Which of 13 films that contain indium has a surface energy of 0.70 J/m², within 0.02 J/m²? To find out, I calculated the surface energy with PET-MAD-S 1.6 in UPET 0.3.1 for one candidate after another. Here are the candidates with their mean nearest-neighbour distance, as found in earlier calculations:

| candidate | crystal structure | film | mean nearest-neighbour distance (Å) |
|---|---|---|---|
| GaInAsN(11-20) | R3m | 5.7 Å | 2.073 |
| InAuTe2(11-20) | P3m1 | 6.8 Å | 2.732 |
| Ga3InSb2As2(11-20) | P3m1 | 10.7 Å | 2.530 |
| AlGaInSb3(11-20) | P3m1 | 4.4 Å | 2.650 |
| InCuO2(11-20) | R3m | 5.2 Å | 1.925 |
| In2Si2O7(110) | C2/m | 15.7 Å | 1.717 |
| InCuSe2(11-20) | R3m | 6.2 Å | 2.429 |
| In5SbAs2P2(100) | I-4m2 | 8.6 Å | 2.593 |
| In2TeS(100) | Pmn2_1 | 6.4 Å | 2.615 |
| GaIn2As2P(010) | Cm | 6.2 Å | 2.459 |
| AlGa3In2N6(10-10) | P31m | 9.9 Å | 1.927 |
| AlGa2In2As5(11-20) | R3m | 8.4 Å | 2.490 |
| AlInSbAs(11-20) | P3m1 | 4.3 Å | 2.504 |

The choice of candidates follows earlier results for films that contain indium: there, those whose mean nearest-neighbour distance is larger mostly have a surface energy that is lower. For the first candidate, AlGa3In2N6(10-10), I obtained 1.62 J/m². Too high. I picked InAuTe2(11-20) next, with a larger mean nearest-neighbour distance of 2.732 Å, and obtained 0.21 J/m². A linear estimate from the last two results points to a mean nearest-neighbour distance of about 2.452 Å. Among those left, GaIn2As2P(010) with 2.459 Å comes closest, and its result was 0.69 J/m². That matches the target of 0.70 J/m² within the tolerance, which makes this crystal the one sought. The search took three runs.